The task is to find which of 14 crystals that contain arsenic has a density of 3.5 g/cm³, to within 0.2 g/cm³. We work through the candidates one by one. The calculations use PET-OMAD-S in UPET 0.3.1. We already know the mean atomic mass for all candidates. The table shows these values.

| candidate | structure | mean atomic mass (u) |
|---|---|---|
| Al3Sb2As | P3m1 | 66.6 |
| AlGa4InAs6 | Cm | 72.5 |
| Ag6AsP | P4/mmm | 94.1 |
| GaSbAs2 | Pm | 85.3 |
| Nb2WMoAs4 | Pmm2 | 95.7 |
| MgSiAs2 | I-42d | 50.6 |
| AlGa7Sb2As6 | R3 | 75.5 |
| Ga4SbAs2P | P-42m | 72.7 |
| Al2Ga2In4Sb3As5 | Cm | 87.0 |
| In4SbAs2P | Pm | 95.2 |
| Cd3AsP | P-6m2 | 88.6 |
| In4AsN3 | Pmm2 | 72.0 |
| GaAlAs2 | Cm | 61.6 |
| Ba3LaAs2 | Immm | 116.8 |

Earlier results for crystals that contain arsenic show a trend. Those with a higher mean atomic mass mostly have a higher density. I used this to choose the next candidate. We start with Ag6AsP. The result is 9.4 g/cm³. Since the result is too high, we look for a lower mean atomic mass. GaAlAs2 has 61.6 u. Its result is 4.5 g/cm³. The last two results give a linear estimate of about 55.0 u for the mean atomic mass. Among those left, MgSiAs2 is nearest, at 50.6 u. It gives 3.6 g/cm³. This result is within the tolerance, so the search is over. This is the crystal we wanted.